# Band gap of CaMg2Sb2 (P-3m1) and the thickness of a film with (10-11) faces required for a given value

This entry determines, by calculations with r2SCAN in the unnamed code, the thickness of a film with (10-11) faces that brings the band gap of CaMg2Sb2 (P-3m1) to 1.280 eV within 0.010 eV. Results can be obtained at 7.1, 10.6, 14.2 and 17.7 Å and at no other setting.

A first run at 17.7 Å gives 1.180 eV. The search began at the end of the range. That first value was too low. So the remaining settings all lie on one side. Next comes 14.2 Å, which gives 1.212 eV.

Further along in the same direction, at 7.1 Å, the result is 1.420 eV. The target lies between the results at 7.1 Å and 14.2 Å, so the next run is at 10.6 Å, between them. It gives 1.280 eV. The result meets the target within the tolerance, and the search stops here, after four runs.